Among 10 crystals that contain rhenium, a crystal is sought whose maximum atomic spin moment equals 0.314 μB, within 0.020 μB. Each candidate is calculated in turn with PBE in CP2K. Structural relaxation preceded the calculations and was carried out with PBE+D3(BJ). Earlier calculations give the density of states near the Fermi level of each candidate, as listed below.

| candidate | DOS within 0.2 eV of the Fermi level (states/eV per atom) |
|---|---|
| ReMoTeS3 (P3m1) | 0.459 |
| ReWTeS3 (P3m1) | 0.427 |
| ReWTeSe3 (P3m1) | 0.479 |
| ReMo2S6 (P3m1) | 0.386 |
| ReMoSe3S (P3m1) | 0.585 |
| VReSe2S2 (P3m1) | 0.806 |
| ReMoSe2S2 (P3m1) | 0.471 |
| ReWSe2S2 (P3m1) | 0.480 |
| NbReS4 (P-6m2) | 0.706 |
| TaReSe3S (P3m1) | 0.776 |

Among crystals that contain rhenium, a higher density of states near the Fermi level has mostly gone with a smaller maximum atomic spin moment in earlier results. The choice of candidate follows this.

1. Calculation begins with NbReS4, which gives 0.181 μB.
2. A lower density of states near the Fermi level is needed after this low result, and ReMoSe3S, at 0.585 states/eV per atom, is calculated next, giving 0.163 μB.
3. With ReMoSe3S, the value moves away from the target despite the rule of thumb, so the density of states near the Fermi level cannot be all that counts. The search proceeds. Since the result falls short of the target, the next candidate is ReWTeS3, with a lower density of states near the Fermi level of 0.427 states/eV per atom. Its result is 0.307 μB.

The result matches the target of 0.314 μB within the tolerance, so this is the crystal that was looked for.